### Screening films that contain zirconium for a target ionisation energy

Among 16 films that contain zirconium, a crystal is sought whose ionisation energy lies within 0.10 eV of 4.42 eV. The ionisation energy is obtained candidate by candidate from PBE calculations in VASP. The band gap of each candidate is known from earlier calculations and is listed below.

```
candidate        crystal structure                     film  band gap (eV)
MgZrN2(11-20)                 R-3m                    6.4 Å          1.687
Zr3HfO8(001)                  Immm                    6.9 Å          3.733
ZrO2(001)                 I4_1/amd                   10.8 Å          3.146
SrZrTiPbO6(100)                I-4                    8.6 Å          2.528
ZrTiPb2O6(010)                Amm2                    8.0 Å          2.550
ZrHf3O8(010)                  Immm                    6.9 Å          3.983
ZrTiO4(100)                  I-4m2                    5.9 Å          2.568
ZrGeSeO3(001)                    –  11 Å, Se at the surface          0.302
Zr5S2O8(001)                     –   14 Å, S at the surface          2.213
BaSrZrHfO6(100)                I-4                    5.9 Å          3.505
ZrHfSO3(010)                     –   10 Å, S at the surface          2.383
MgZrO3(11-20)                  R3c                    5.3 Å          4.137
Y2ZrCdO6(001)               P2_1/c                    5.8 Å          2.226
CaZrPN(11-20)                  R3m                    3.5 Å          1.711
Sr2ZrHfO6(100)                I4/m                    8.7 Å          3.611
ZrHfS4(100)                  I-4m2                    7.6 Å          0.826
```

For films that contain zirconium, a larger band gap has mostly been accompanied by a higher ionisation energy in earlier results. This relation is used to direct the search.

The first candidate is BaSrZrHfO6(100), whose ionisation energy comes out as 4.94 eV. As the value is too high, the search moved to a smaller band gap, taking ZrO2(001) (3.146 eV). The outcome was 5.93 eV. The outcome for ZrO2(001) departs from the rule of thumb, as it moved away from the target. This shows that band gap alone does not decide the matter. The search goes on. Because the result is too high, a candidate with a smaller band gap followed, namely MgZrN2(11-20) with 1.687 eV. The calculated value is 3.99 eV. From a linear estimate through the last two points, a band gap of about 2.010 eV is expected to meet the target. Zr5S2O8(001), with 2.213 eV, lies closest, and it gave 6.84 eV. A linear estimate from the last two results suggests a band gap of roughly 1.766 eV. The closest remaining candidate is CaZrPN(11-20), with 1.711 eV, whose calculation yielded 4.43 eV. As this agrees with the target of 4.42 eV, the crystal in question is the one sought, found after five runs.